The task is to find, among 8 crystals of space group Pmn2_1, one with a transverse speed of sound of 2.287 km/s, give or take 0.030 km/s. Each candidate is calculated in turn with PBEsol in the unnamed code.

The volume per atom of every candidate is known from previous calculations. Here they are.

| candidate | volume per atom (Å³) |
|---|---|
| TiVO4 | 10.869 |
| TiPtSiGe | 15.712 |
| PdPtSi2 | 14.713 |
| Ca2Cl3F | 20.698 |
| PdPtSiGe | 15.362 |
| FePI | 17.360 |
| GaInS2 | 21.351 |
| CoPtSiGe | 13.825 |

The choice of candidates draws on a trend seen in crystals of space group Pmn2_1. There, a larger volume per atom mostly goes with a lower transverse speed of sound.

The search opens with PdPtSiGe. Its transverse speed of sound is 2.416 km/s. That is too high, so the next candidate should have a larger volume per atom. The choice is TiPtSiGe, whose volume per atom is 15.712 Å³. It gives 2.712 km/s. The result for TiPtSiGe moved away from the target, against the rule of thumb. So the volume per atom is not all that counts. The search goes on. With the result above the target, the search moved to FePI, whose volume per atom is larger at 17.360 Å³, and obtained 3.233 km/s. Against expectation, the result for FePI drifts away from the target. So the volume per atom is only part of the picture. The search carries on. As the result lies above the target, the search continues with GaInS2, where the volume per atom is larger at 21.351 Å³, and obtains 2.274 km/s. This crystal matches 2.287 km/s closely enough. The search is over.